We want the band gap of SiGe (zinc blende) to come to 1.739 eV, within 0.060 eV, and ask which thickness of a hydrogen-capped film with (110) faces achieves this. The answer comes from HSE06@PBE calculations in GPAW. The atomic positions and cell shapes come from an earlier relaxation with PBE. Only the settings 4, 6, 7.9 and 9.9 Å are open to calculation, and no values in between can be tried.

At 7.9 Å, the starting point, the result is 1.871 eV. This is too high, and a single run does not tell us which way to go. A second run at 4 Å gives 2.841 eV. The last step went the wrong way, so we turn to 9.9 Å, on the other side. This gives 1.704 eV. This is within the tolerance, and the search ends here after three runs.